# A target ionisation energy among films that contain arsenic

Using PBEsol in SIESTA, we calculate the ionisation energy of 11 films that contain arsenic one at a time until one comes to 4.860 eV, within 0.020 eV. Note for reference: the atomic positions and cells were relaxed with PBE before these calculations were run. The band gap of each candidate is known from earlier calculations and is listed below.

```
candidate          crystal structure                   film  band gap (eV)
Ga3SbAsP(11-20)                 P3m1                  4.1 Å          1.492
In5SbAsP3(11-20)                 R3m                  8.7 Å          1.025
In5AsP4(100)                    Imm2                  8.5 Å          1.239
AlGaAsN(11-20)                   R3m                  7.1 Å          0.793
Al5AsP3N(100)                      –  8 Å, N at the surface          1.215
Al5As4P(11-20)                   R3m                  8.0 Å          1.158
GaInAs2(100)                      C2                 14.8 Å          0.596
GaAlAs2(11-20)                  P3m1                  4.0 Å          1.917
GaInAsP(11-20)                   R3m                  6.2 Å          0.541
Ga3InAs4(010)                     Cm                  4.1 Å          1.857
Ga2In3AsP4(11-20)                R3m                  8.2 Å          1.310
```

Among films that contain arsenic, a larger band gap has mostly gone together with a higher ionisation energy in earlier results, and we use this to choose.

We calculate Al5AsP3N(100) first and obtain 5.051 eV.

The value exceeds the target, so we turn to a crystal with a smaller band gap. For AlGaAsN(11-20), at 0.793 eV, the result is 4.843 eV.

The search is therefore over: this crystal meets the requirement.